**Finding the share of Si replaced by P that gives Si7Ge (Pm) the lattice parameter a we want**

We now use GPAW 26.7.0 and PBEsol to find out at what share of Si replaced by P the lattice parameter a of Si7Ge (Pm) comes to 6.28 Å, allowing a tolerance of 0.01 Å. Only the following settings are available for the runs: 0, 3.57, 7.14 and 14.29 %.

Starting at 0 %, we obtain 6.36 Å. Our first run sat at one end of the range of settings, and the value it gave was too high. The only way forward is towards the other end, so we try 7.14 % next and obtain 6.28 Å. This is within the tolerance, so the search ends here.